Finding the thickness of a film with (11-20) faces at which LiGaO2 (R-3m) reaches a wanted electron affinity

At which thickness of a film with (11-20) faces does the electron affinity of LiGaO2 (R-3m) reach 3.188 eV, within 0.009 eV? We answer this with PBEsol calculations in GPAW 26.7.0. The geometries used here come from earlier relaxations with LDA. Runs can be performed at 4.3, 5.8, 7.2 and 8.7 Å, but not at any intermediate setting.

At 5.8 Å, the first result is 3.308 eV. Too high so far. To see which way to move, we add a run at 4.3 Å, giving 3.339 eV. We reverse direction and run at 7.2 Å, obtaining 3.188 eV. That result meets the target of 3.188 eV within the tolerance, and we stop after three runs.

Below is a summary of every run so far, listed in the order they were done.

```
thickness (Å)  electron affinity (eV)
5.8                             3.308
4.3                             3.339
7.2                             3.188
```